At which biaxial strain in the (001) plane does the in-plane stress of PbO2 (Pa-3) come to −1.9 GPa, within 0.2 GPa? We find out with mBEEF in VASP. We restrict the search to the settings we can compute, which are -1, -0.5, +0.5 and +1 %.

Run one uses +1 % and yields 1.8 GPa.

Our current result is too high. Because more stretching needs more tensile stress, we choose −0.5 % next. That run gives −1.0 GPa.

We draw a straight line through the last two results. It hits the target near −0.98 %. We run at −1 %, the closest setting, and get −2.0 GPa.

This meets the target. At −1 % the value is −2.0 GPa, close enough to −1.9 GPa. The search takes three runs.

Read the table from top to bottom to follow the runs as they happened.

| strain (%) | in-plane stress (GPa) |
|---|---|
| 1 | 1.8 |
| −0.5 | −1.0 |
| −1 | −2.0 |